At which biaxial strain in the (0001) plane does the band gap of MoS2 (R3m) reach 1.09 eV, within 0.01 eV? Calculations with G0W0@PBE in VASP answer this. A prior relaxation with PBE+D3(BJ) fixes the crystal structures used here. Each candidate setting must come from this list: 0, +0.75, +1.5 and +2.25 %.

The search opens at +0.75 % with a result of 1.11 eV.

Too high. To find the direction, we add a run at 0 % and obtain 1.14 eV.

Drawing a straight line through the two latest points puts the target near +1.25 %. At +1.5 %, the nearest setting we can use, the value is 1.09 eV.

That meets the target of 1.09 eV within the tolerance, so no further runs are needed.